Out of 11 crystals that contain silicon, the aim was to find one with a formation energy of -2.37 eV/atom, allowing 0.03 eV/atom. Candidates were calculated one after another with PBE in CP2K 2026.2. The table below lists the volume per atom of each candidate, taken from earlier calculations.

| candidate | structure | volume per atom (Å³) |
|---|---|---|
| Si3Ge4Sn3 | R3m | 26.6 |
| ZrNbSi | P3m1 | 19.6 |
| ZrSi2GeO8 | Imm2 | 9.9 |
| CoPtIr2Si4 | Pm | 14.0 |
| Ru2SiGe | P2_1 | 14.1 |
| WMoSiC | P3m1 | 12.6 |
| Si2GeSn | P3m1 | 25.1 |
| Ti3VSi4 | Pm | 14.5 |
| Si11C | Cm | 18.5 |
| HfPtSi2 | Pmma | 16.4 |
| Pt2SiGe | P2_1/m | 16.2 |

Among crystals that contain silicon, earlier results showed that the formation energy was mostly higher where the volume per atom was larger. The search followed this trend.

Starting with HfPtSi2, we found a formation energy of -0.62 eV/atom.

Being too high, the result led to the choice of ZrSi2GeO8, a crystal with a smaller volume per atom of 9.9 Å³, which yielded -2.35 eV/atom.

The value was close enough to -2.37 eV/atom, and the search stopped with this crystal.